The question was at which biaxial strain in the (0001) plane the in-plane stress of Cd2TeSe (P3m1) would come to 1.2 GPa, with a tolerance of 0.1 GPa. Calculations with PBEsol in VASP were used to answer it. Runs could be carried out only at -1.6, -0.8, +0.8 and +1.6 %.

Starting at +0.8 %, the calculation returned 0.6 GPa. The next setting followed from physics: more stretching needs more tensile stress. As the value was too low, we ran +1.6 %, which gave 1.2 GPa. That result was close enough to 1.2 GPa, so the search stopped after two runs.